Which of 12 films with (11-20) faces that contain sulfur has an ionisation energy of 5.0 eV, within 0.1 eV? We calculate the ionisation energy candidate by candidate with PBEsol in Quantum ESPRESSO. The following table gives the mean nearest-neighbour distance of the candidates, as obtained in earlier calculations.

\begin{tabular}{lrrr}
\hline
candidate & crystal structure & film & mean nearest-neighbour distance (Å) \\
\hline
Zn2BeS3(11-20) & P3m1 & 7.3 Å & 2.16 \\
BeCdSeS(11-20) & R3m & 5.8 Å & 2.18 \\
BaCaS2(11-20) & R-3m & 6.3 Å & 2.85 \\
Zn3BeSeS3(11-20) & R3m & 5.6 Å & 2.20 \\
GaCuSO(11-20) & P3m1 & 3.5 Å & 2.00 \\
CdHgS2(11-20) & P3m1 & 8.3 Å & 2.48 \\
Pb5Se2S3(11-20) & R-3m & 4.2 Å & 2.73 \\
CaPbS2(11-20) & R-3m & 4.1 Å & 2.66 \\
MnHgSeS(11-20) & P3m1 & 6.2 Å & 2.39 \\
GaInS3(11-20) & R3c & 9.5 Å & 2.32 \\
Zn3Hg2SeS4(11-20) & R3m & 7.9 Å & 2.33 \\
SnPb4Te3S2(11-20) & R-3m & 4.4 Å & 2.83 \\
\hline
\end{tabular}

Among films with (11-20) faces that contain sulfur, a larger mean nearest-neighbour distance has mostly gone together with a lower ionisation energy in earlier results, and the search makes use of this.

1. The first candidate is Zn3BeSeS3(11-20), and its ionisation energy comes out as 6.0 eV.
2. This is too high, so we take a crystal with a larger mean nearest-neighbour distance next: CdHgS2(11-20), whose mean nearest-neighbour distance is 2.48 Å. It gives 5.9 eV.
3. Since the result is too high, we go to a larger mean nearest-neighbour distance: SnPb4Te3S2(11-20), at 2.83 Å, gives 4.8 eV.
4. The last two results define a line that meets the target at a mean nearest-neighbour distance of roughly 2.77 Å. We choose Pb5Se2S3(11-20), with 2.73 Å, and get 4.8 eV.
5. Too low. Next comes CaPbS2(11-20), with a smaller mean nearest-neighbour distance of 2.66 Å. We obtain 5.0 eV.

The value meets the target of 5.0 eV within the tolerance, so this crystal is the one we want.